Out of 10 crystals that contain selenium, the goal is one with a band gap of 6.02 eV, within 0.08 eV. Candidates are calculated one after another with PBE0@PBE in GPAW. The crystal structures were relaxed beforehand with PBE, not with the method used for these values.

The mean atomic mass of each candidate, known in advance, is listed here.

| candidate | structure | mean atomic mass (u) |
|---|---|---|
| Cd3SeS2 | P3m1 | 80.05 |
| Mg3Sn2PbSe3S3 | Cm | 70.89 |
| NaLiTaNbSe6 | R3 | 77.76 |
| ZrHfSe4 | Pmmn | 97.60 |
| Zn3CdSeS3 | Cm | 60.46 |
| GeSe | R3m | 75.80 |
| In2TeSe | Pmn2_1 | 109.05 |
| Zn2BeSeS2 | P3m1 | 47.14 |
| Na2SeO4 | Fddd | 26.99 |
| ZnCd3Te2Se2 | Cmm2 | 101.97 |

For crystals that contain selenium, previous results suggest that the mean atomic mass and the band gap tend to move in opposite directions. So a candidate with a higher mean atomic mass is likely to have a smaller band gap.

I started with Cd3SeS2, which gives 2.22 eV. Too low. A lower mean atomic mass should help, so Na2SeO4 is next, with a mean atomic mass of 26.99 u, and it gives 6.02 eV. So this crystal is the one, found after two runs.